Runs with PBEsol in GPAW 26.7.0 search for the biaxial strain in the (0001) plane that brings the mean nearest-neighbour distance of ScInO3 (P6_3/mmc) to 2.075 Å, within 0.001 Å. Runs are possible only at -1, -0.5, 0, +0.5 and +1 %.

A first calculation at 0 % returns 2.079 Å.

Because stretching a crystal usually moves its atoms apart, a value that is too high calls for a move toward -0.5 %. There the result is 2.075 Å.

This lies within the tolerance. Done in two runs.